### Screening crystals that contain sodium for a target density

Goal: a density of 2.4 g/cm³, within 0.1 g/cm³, among 12 crystals that contain sodium. One candidate per run, calculated with SCAN in VASP.

Known mean atomic mass for all candidates:

<table>
<tr><th>candidate</th><th>mean atomic mass (u)</th></tr>
<tr><td>NaNO3 (R-3c)</td><td>17.00</td></tr>
<tr><td>BaNa2SiTe4 (I-42m)</td><td>90.22</td></tr>
<tr><td>Na2BiSbO6 (R3)</td><td>47.27</td></tr>
<tr><td>Cs2NaSbCl6 (Fm-3m)</td><td>62.33</td></tr>
<tr><td>NaZnCuTe2 (P-4m2)</td><td>81.42</td></tr>
<tr><td>NaMg14Ta (P-6m2)</td><td>34.01</td></tr>
<tr><td>NaGaTe2 (I-42d)</td><td>86.98</td></tr>
<tr><td>NaAlTe2 (I4/mcm)</td><td>76.29</td></tr>
<tr><td>KNa3Te2O6 (P-3)</td><td>38.27</td></tr>
<tr><td>NaNbO3 (R3m)</td><td>32.78</td></tr>
<tr><td>NaScTe2 (I4/mcm)</td><td>80.79</td></tr>
<tr><td>NaLiO (P6_3/mmc)</td><td>15.31</td></tr>
</table>

Within crystals that contain sodium, candidates with a higher mean atomic mass have mostly shown a higher density in earlier results, which directs the selection.

1. Run 1: Na2BiSbO6, giving 5.8 g/cm³.
2. Since the value is too high, the next candidate is NaLiO, whose mean atomic mass is lower (15.31 u). Result: 2.5 g/cm³.

This crystal is the match, found after two runs.